Screening crystals of the CsCl type by lattice parameter a

Goal of this workflow: among 8 crystals of the CsCl type, find one whose lattice parameter a is within 0.020 Å of 3.205 Å. The candidates are calculated one at a time in VASP 6.6.1 at the PBE level. The following table gives the mean atomic mass of each candidate, known before the search starts.

```json
[
  {"candidate": "TmH", "mean atomic mass (u)": 85},
  {"candidate": "GaMo", "mean atomic mass (u)": 83},
  {"candidate": "IrF", "mean atomic mass (u)": 106},
  {"candidate": "BP", "mean atomic mass (u)": 21},
  {"candidate": "AlP", "mean atomic mass (u)": 29},
  {"candidate": "TiFe", "mean atomic mass (u)": 52},
  {"candidate": "RbCd", "mean atomic mass (u)": 99},
  {"candidate": "ZnO", "mean atomic mass (u)": 41}
]
```

The search draws on a trend seen in earlier results for crystals of the CsCl type: a higher mean atomic mass mostly comes with a larger lattice parameter a.

1. Our first calculation is for GaMo, with a result of 3.124 Å.
2. The result is below the target. Next is TmH, whose mean atomic mass is higher at 85 u, and it comes out at 3.150 Å.
3. Below target. Going to a higher mean atomic mass, we calculate RbCd (99 u) and get 4.546 Å.

Summary of the search: the results so far, together with the rule that steered it, place the wanted mean atomic mass between 85 u and 99 u. None of the candidates left untried falls within those bounds, so the search ends with no match. The closest value came from TmH, at 3.150 Å.